### Finding the biaxial strain in the (001) plane at which Hf2S3O (P2_1) reaches a target band gap

Using HSE06@PBE in GPAW, we searched for the biaxial strain in the (001) plane at which the band gap of Hf2S3O (P2_1) equalled 2.26 eV within 0.01 eV. All crystal structures had been relaxed beforehand with PBE. Only -2.4, -1.2, 0, +1.2 and +2.4 % were open to calculation, so the answer had to be chosen from among these values.

At 0 %, the first calculation gave 2.29 eV. The value was too high. Since one run could not tell us the direction, we tried -2.4 % next and obtained 2.35 eV. A straight line through the last two runs reached the target at about +1.2 %. The nearest available setting was +1.2 %, which gave 2.26 eV. This was within the tolerance of the target, and the search ended after three runs.